Search among films with (010) faces for a target ionisation energy

This search looks among 10 films with (010) faces for an ionisation energy of 5.210 eV, within 0.080 eV, calculating one candidate at a time with PBEsol in GPAW.

The table below lists the mean nearest-neighbour distance of each candidate, taken from earlier calculations.

\begin{tabular}{lrrr}
\hline
candidate & crystal structure & film & mean nearest-neighbour distance (Å) \\
\hline
LiC(010) & Immm & 16.9 Å & 1.720 \\
TaAlO4(010) & C2/c & 10.0 Å & 1.846 \\
HfSnS3(010) & Pnma & 5.5 Å & 2.454 \\
Rb2K3Cl5(010) & C2/m & 10.7 Å & 3.203 \\
HfSiO4(010) & Cmmm & 6.5 Å & 1.836 \\
ZrO2(010) & Pnma & 6.0 Å & 1.946 \\
Al4SbAs2P(010) & Cm & 6.1 Å & 2.430 \\
InBiS3(010) & P2\_1/m & 7.7 Å & 2.500 \\
ZnCd2Te2Se(010) & Imm2 & 4.4 Å & 2.587 \\
AlGa2As3(010) & Cmc2\_1 & 10.4 Å & 2.432 \\
\hline
\end{tabular}

The choice is guided by earlier results for films with (010) faces: those with a larger mean nearest-neighbour distance mostly have a lower ionisation energy.

1. The first candidate is Al4SbAs2P(010), with an ionisation energy of 5.295 eV.
2. Since the result is too high, HfSnS3(010) is chosen for its larger mean nearest-neighbour distance (2.454 Å). It gives 5.801 eV.
3. Against the rule of thumb, HfSnS3(010) lies further from the target, which shows that mean nearest-neighbour distance alone does not decide. The search continues. Since the result is too high, ZnCd2Te2Se(010) is chosen for its larger mean nearest-neighbour distance (2.587 Å). It gives 5.241 eV.

With the target of 5.210 eV met within the tolerance, this crystal is the one that was looked for.